Using GLLB-SC in GPAW, we searched for the thickness of a film with (10-10) faces at which MgTe (wurtzite) has a band gap of 4.613 eV, within 0.030 eV. Before these calculations, the structures were relaxed with PBE. Only 4, 8, 12 and 16 Å are available as settings for the runs.

The run at 8 Å gives 4.731 eV. Too high. The next run, at 16 Å, shows which way to go: it gives 4.529 eV. Between 8 Å and 16 Å the result crosses the target, so the next setting is 12 Å. It gives 4.603 eV. The target was 4.613 eV, and this result is within the tolerance. The search ended after three runs.